The task is to identify which of 10 crystals of space group R-3m has a minimum direct gap of 0.65 eV, within 0.07 eV. The minimum direct gap is calculated for one candidate at a time with PW91 in FLEUR. All crystal structures had been relaxed with PBEsol before the present calculations were made. Each candidate is listed below together with its known mean atomic mass.

```
candidate  mean atomic mass (u)
InAlN2                       42
Sc4InN5                      36
CuRhO2                       50
Pb2SeS                      131
LiScS2                       29
GaInN2                       53
NaCoO2                       28
AgHF2                        37
LiBiSe2                      93
Sc3InN4                      38
```

Earlier results for crystals of space group R-3m show that those with a higher mean atomic mass mostly have a smaller minimum direct gap. This guides the choice of the next candidate.

The initial candidate is Pb2SeS, which gives 0.27 eV. To raise the result, the next crystal has a lower mean atomic mass: GaInN2, at 53 u. Its calculation gives 0.69 eV. This satisfies the target: GaInN2 gives 0.69 eV. The search ends here.